### Finding the biaxial strain in the (001) plane at which TiRh (P4/mmm) reaches a target density

This search varies the biaxial strain in the (001) plane for TiRh (P4/mmm) until its density comes within 0.010 g/cm³ of 8.595 g/cm³. Each run uses r2SCAN in GPAW. Runs are possible only at -2, -1, 0, +1 and +2 %.

We start at 0 % and get 8.437 g/cm³. Because stretching a crystal usually lowers its density, a value that is too low calls for a step toward -1 %. That run yields 8.505 g/cm³. A linear estimate places the target at about -2.3 %. Since -2 % is the nearest available setting, the next run uses it and gives 8.595 g/cm³. The setting -2 % meets the target with 8.595 g/cm³.